The aim is to identify which of 11 crystals that contain gallium has a band gap of 1.35 eV, within 0.10 eV. The band gap is calculated for one candidate at a time with LDA in CP2K. The following values of formation energy were taken from earlier calculations on the candidates.

```
candidate,structure,formation energy (eV/atom)
Ga4Sb2PN,I-4,-0.227
ScAl2Ga2N5,C2/m,-1.237
YGaO3,R-3c,-3.001
Ga4SbN3,P3m1,-0.468
AlGa2In2As5,Cm,-0.302
MgAlGa3CdS8,R3m,-0.929
Ga3BiAsP,Imm2,-0.176
Al3GaSbAs3,R3m,-0.351
AlGaInTe3,C2/m,-0.278
ZnAlGaO4,Imma,-2.502
Ga2InBiSb2,P3m1,-0.073
```

For crystals that contain gallium, earlier results indicate that the band gap is mostly smaller where the formation energy is higher. The candidates are chosen on this basis.

1. Starting with Ga4Sb2PN, a value of 0.32 eV was obtained.
2. Being below the target, the result points to a lower formation energy. For MgAlGa3CdS8 (formation energy -0.929 eV/atom), the calculation gave 1.39 eV.

This is within the tolerance of the target, so this crystal is the one sought, and the search was ended after two runs.